Among 16 crystals with the half-Heusler structure, a crystal with a maximum zone-centre phonon frequency without LO shift of 92.08 cm⁻¹ ± 10.00 cm⁻¹ is sought. Candidates are calculated one after another using Quantum ESPRESSO 7.5 at the PBEsol level. The mean nearest-neighbour distance of each candidate is known from earlier calculations and is listed below.

```
candidate,mean nearest-neighbour distance (Å)
BaSrSn,3.5155
TiIrAs,2.5452
YPtSb,2.8254
TiPtSn,2.6665
TiNF,2.1094
MgPtSb,2.7165
TiRhAs,2.5237
NaZnN,2.2828
MnPtAs,2.5654
ZnAgSb,2.7468
TiPtSi,2.5274
MnCoS,2.3147
TaRuBi,2.7013
ZrPtSi,2.6269
TaGaPt,2.5951
CsKSe,3.4605
```

In earlier results for crystals with the half-Heusler structure, the mean nearest-neighbour distance and the maximum zone-centre phonon frequency without LO shift mostly move in opposite directions: a larger mean nearest-neighbour distance goes with a lower maximum zone-centre phonon frequency without LO shift. This trend is used in selecting the next candidate.

Starting with TaGaPt, a value of 201.49 cm⁻¹ was obtained.

To bring the value down, the search moved to a larger mean nearest-neighbour distance: YPtSb, with 2.8254 Å, gave 184.87 cm⁻¹.

Since the value was above the target, CsKSe was tried next, with a larger mean nearest-neighbour distance of 3.4605 Å. The result was 101.16 cm⁻¹.

The result lies within the tolerance, and the crystal is taken as the one that was looked for.